Selection among crystals of space group R3m that contain oxygen by band gap

The question is which of 11 crystals of space group R3m that contain oxygen has a band gap of 1.2 eV, within 0.1 eV. The band gap is calculated for one candidate at a time with PBEsol in VASP 6.6.1. Known values of the mean atomic mass for the candidates are as follows.

<table>
<tr><th>candidate</th><th>mean atomic mass (u)</th></tr>
<tr><td>MgZn2Ga2O6</td><td>35.50</td></tr>
<tr><td>MnInO3</td><td>43.55</td></tr>
<tr><td>RbNbO3</td><td>45.27</td></tr>
<tr><td>MgAlInO4</td><td>32.87</td></tr>
<tr><td>YAuSeO</td><td>95.21</td></tr>
<tr><td>ScFeSb2O6</td><td>44.03</td></tr>
<tr><td>AlFeAs2O6</td><td>32.87</td></tr>
<tr><td>KSiAsO</td><td>39.53</td></tr>
<tr><td>Ca2TiSnO6</td><td>34.27</td></tr>
<tr><td>Mg3Al2O6</td><td>20.26</td></tr>
<tr><td>RuBiO3</td><td>71.61</td></tr>
</table>

For crystals of space group R3m that contain oxygen, previous calculations indicate that the band gap is mostly smaller where the mean atomic mass is higher. The candidates are selected on this basis.

The first calculation, for ScFeSb2O6, yields a band gap of 0.8 eV.

Too low a result calls for a lower mean atomic mass. The candidate KSiAsO, at 39.53 u, gives 0.4 eV.

The result for KSiAsO moved away from the target, contrary to the rule of thumb, so the mean atomic mass alone does not determine the outcome. The search continues. Being below the target, the result points to a crystal with a lower mean atomic mass. For MgAlInO4, with 32.87 u, the calculation gives 2.6 eV.

The last two results, connected by a straight line, point to a mean atomic mass of about 37.11 u. The next candidate is therefore MgZn2Ga2O6, whose mean atomic mass of 35.50 u is closest. Its result is 1.2 eV.

With this result the search among the crystals is complete, after four runs.